Let's find, for MgPb (Pmma), the strain along [010] under uniaxial stress at which the volume per atom is 26.572 Å³, allowing 0.010 Å³ either way. The calculations are done with PET-OMat-S in UPET 0.3.1. Before guessing, remember that the setting can only be -1, 0, +1 and +2 %, because those are the runs we are able to do.

Starting with 0 %, the result is 26.494 Å³.

We are too low at this point. The physics helps here: stretching a crystal usually gives it more volume. So we move to +1 %, and that gives 26.570 Å³.

That is within the tolerance, so we stop.